# Choice of the pressure for a prescribed lattice parameter a of BAs (zinc blende)

For BAs (zinc blende), the pressure required for a lattice parameter a of 4.68 Å within 0.01 Å is located by successive PBEsol runs in CP2K. Calculations are available only at the following settings: 0, 3, 6, 9 and 12 GPa.

The search starts at 0 GPa, giving 4.80 Å. It is known that pressure usually shortens the lattice parameters. As the value so far is too high, the search moves to 3 GPa, which gives 4.77 Å. Taking the last two results as linear gives about 12.0 GPa for the target. The nearest available setting is 12 GPa, with 4.68 Å. With this result inside the tolerance, the search concludes after three runs.